Let's find, for VN (P6_3/mmc), the biaxial strain in the (0001) plane at which the density is 6.16 g/cm³, allowing 0.01 g/cm³ either way. The calculations are done with PBE in VASP. The runs available to us cover 0, +0.5, +1 and +1.5 %, and nothing in between.

Our first run is at 0 %, and it returns 6.22 g/cm³.

So far the result is too high. We know that stretching a crystal usually lowers its density. That points us to +0.5 %, which comes out at 6.16 g/cm³. Close enough to 6.16 g/cm³, and the search ends after two runs.